I looked for a net spin moment per atom of 1.77 μB, within 0.06 μB, among 12 crystals of space group I4/mmm. Each candidate was calculated in turn, using PBEsol in CP2K.

From earlier calculations, the candidates have the following volumes per atom.

```
candidate      volume per atom (Å³)
BaMnSb2                      30.271
Sr2VO4                       13.066
ScMn5Sn2C2                   13.731
Rb2MnF4                      17.752
CaCo2As2                     16.090
Ba4TiTa2FeO12                13.363
Mn3Al                        12.085
Sr2CrO4                      12.843
Co                           10.652
BaCrSb2                      29.967
SrCr2As2                     19.887
SrMnBi2                      29.859
```

Earlier results for crystals of space group I4/mmm show that those with a larger volume per atom mostly have a smaller net spin moment per atom. I used that to pick the next candidate.

I started with Sr2CrO4, which gave 0.29 μB.

That falls short. A crystal with a smaller volume per atom should help, so I ran Co, whose volume per atom is 10.652 Å³. It gave 1.76 μB.

That matches 1.77 μB within the tolerance. This is the one. It took two runs.